For Zn3Cd2SeS4 (R3m), we search for the biaxial strain in the (0001) plane that gives a volume per atom of 21.8 Å³ within 0.1 Å³. The calculations use Stillinger-Weber in LAMMPS. Only the settings -3.6, -2.4, -1.2 and 0 % are open to calculation.

Our first run uses 0 % and returns 22.1 Å³. So far the result is too high, and stretching a crystal usually gives it more volume. The search therefore continues with -2.4 % and obtains 21.5 Å³.

From a linear estimate through the last two runs, the target lies at about -1.2 %. The closest setting we can use is -1.2 %, which gives 21.8 Å³. The result meets the target within the tolerance, and the search stops after three runs.